# Finding a target volume per atom among crystals that contain cadmium

Goal: pick, from 9 crystals that contain cadmium, a crystal with a volume per atom of 13.3 Å³ within 0.6 Å³. The volume per atom comes from MACE-MPA-0 runs in MACE, one candidate at a time. Below, the table shows the mean atomic mass already available for all candidates.

```
candidate	structure	mean atomic mass (u)
Mn2GaCdNi4	R-3m	65.8
CdSiSeC	P3m1	57.9
Zn3CdHg2Se3S3	Cm	86.9
Cd3Ni2Ag2Sn3	Pm	102.6
ZnCd2TeSe2	P3m1	96.0
CdSn3S4	R-3m	74.6
Cd6TeSe2S3	Cm	88.0
AlCdNO	Pmc2_1	42.3
Mn2ZnCdSe4	Pm	75.4
```

Earlier results show a trend within crystals that contain cadmium. A higher mean atomic mass mostly comes with a larger volume per atom, which points to the next candidate.

The search begins with Zn3CdHg2Se3S3. Its volume per atom comes out at 25.0 Å³. Too high. The next choice is CdSiSeC, with a lower mean atomic mass of 57.9 u, and it returns 19.9 Å³. The result exceeds the target. We move to a lower mean atomic mass and take AlCdNO (42.3 u), which yields 13.1 Å³. That value meets the target, which identifies this crystal and ends the search.